The question is which of 11 films that contain indium has a band gap of 1.83 eV, within 0.07 eV. The band gap is calculated one candidate at a time with PBEsol in GPAW.

For each candidate, the mean nearest-neighbour distance is already available from earlier calculations. These values are collected in the following table.

| candidate | crystal structure | film | mean nearest-neighbour distance (Å) |
|---|---|---|---|
| Na3In(100) | I4/mmm | 9.7 Å | 3.244 |
| ScInSe3(11-20) | P6_3/mmc | 6.5 Å | 2.559 |
| Y2In(11-20) | P6_3/mmc | 8.0 Å | 3.147 |
| InTe(001) | rock salt | 15.4 Å | 3.037 |
| LaInCd2(111) | – | 8 Å, Cd at the surface | 3.147 |
| In6AsP5(010) | Cm | 12.5 Å | 2.532 |
| InAuSe2(11-20) | R3m | 4.3 Å | 2.509 |
| In2AsP(11-20) | P3m1 | 4.2 Å | 2.510 |
| Al2In3SbAs4(010) | Cm | 8.5 Å | 2.539 |
| GaIn3Sb2As2(010) | Cm | 6.6 Å | 2.598 |
| In2Au(111) | – | 11 Å, In at the surface | 2.825 |

Earlier results indicate a rule for films that contain indium. Those with a larger mean nearest-neighbour distance mostly show a smaller band gap. The search relies on this rule.

The calculation for ScInSe3(11-20) comes first. It yields 0.78 eV.

The target is higher than this result. A candidate with a smaller mean nearest-neighbour distance is therefore chosen. InAuSe2(11-20), at 2.509 Å, gives 1.78 eV.

This crystal fulfils the target of 1.83 eV. The search is complete.